Finding the strain along [100] under uniaxial stress that gives RhRu3W2Mo2 (Pm) a chosen volume per atom

At which strain along [100] under uniaxial stress does the volume per atom of RhRu3W2Mo2 (Pm) come to 14.68 Å³? The tolerance is 0.01 Å³. To answer this, I ran r2SCAN calculations in VASP. Results can be computed for -3.6, -2.4, -1.2 and 0 %, but not for any other setting.

The search begins at -3.6 %. Here the result is 14.54 Å³. So far the result is too low. Since stretching a crystal usually gives it more volume, the next setting should be -1.2 %. The run with -1.2 % gives 14.63 Å³. The last two runs define a straight line. This line reaches the target at roughly +0.1 %. The run at the nearest setting, 0 %, gives 14.68 Å³. This is within the tolerance. The search is complete.